**CuAgO4 (Imma): setting the volume per atom by strain along [010] under uniaxial stress**

At which strain along [010] under uniaxial stress does the volume per atom of CuAgO4 (Imma) reach 13.612 Å³, within 0.020 Å³? We answer this with PBE calculations in VASP 6.6.1. The calculations can be run at -2, -1, 0, +1 and +2 % and at no other settings.

The first run, at 0 %, gives 13.446 Å³. The current result is too low, and stretching a crystal usually gives it more volume. The search therefore moves to +2 % and obtains 13.600 Å³. This matches the target of 13.612 Å³ within tolerance. The search stops after two runs.